### Finding the shear strain between [11-20] and [1-100] at which Al3SbAs2 (P3m1) reaches a target mean nearest-neighbour distance

The mean nearest-neighbour distance of Al3SbAs2 (P3m1) should come to 2.512 Å, within 0.001 Å. Calculations in VASP 6.6.1 with PBE show at which shear strain between [11-20] and [1-100] this happens. Runs are possible only at 0, +2.25, +4.5 and +6.75 %.

Starting at 0 %, the calculation returns 2.515 Å.

The first run uses the setting at one end of the range and gives a value that is too high. Only settings on one side remain, so +2.25 % comes next. It gives 2.512 Å.

This meets the target of 2.512 Å within the tolerance, and the search stops.